There are 10 films with (11-20) faces to choose from, and the aim is an electron affinity of 3.58 eV, within 0.03 eV. Each candidate's electron affinity is computed separately at the LDA level in CP2K 2026.2. Before these calculations, the structures were relaxed using PBEsol.

Previous calculations provide the band gap for all of the candidates. These values are given below.

\begin{tabular}{lrrr}
\hline
candidate & crystal structure & film & band gap (eV) \\
\hline
Zn3Cd2SeS4(11-20) & R3m & 7.9 Å & 1.81 \\
InTlS2(11-20) & R-3m & 3.8 Å & 1.51 \\
Zn2TeS(11-20) & P3m1 & 6.1 Å & 2.08 \\
Pb5TeSeS3(11-20) & R3m & 4.3 Å & 1.45 \\
AlIn4Sb2P3(11-20) & R3m & 4.3 Å & 1.56 \\
AlInP2(11-20) & P3m1 & 6.0 Å & 1.07 \\
ScAlIn2As4(11-20) & P3m1 & 10.6 Å & 1.11 \\
ZnS(11-20) & R3m & 5.7 Å & 2.60 \\
CdTe(11-20) & wurtzite & 11.5 Å & 1.51 \\
AlIn2Sb2As(11-20) & P3m1 & 4.4 Å & 1.33 \\
\hline
\end{tabular}

In earlier results for films with (11-20) faces, the band gaps and electron affinities have mostly moved in opposite directions, a larger band gap usually meaning a smaller electron affinity. The selection follows this pattern.

For CdTe(11-20), the first crystal calculated, the electron affinity is 3.96 eV.

To lower the result, a candidate with a larger band gap is needed, and Zn2TeS(11-20) (2.08 eV) is calculated next, giving 3.64 eV.

This is too high, so a crystal with a larger band gap is taken next: ZnS(11-20), whose band gap is 2.60 eV. It gives 3.59 eV.

As the value lies within the tolerance of the target, this crystal is the one sought, found after three runs.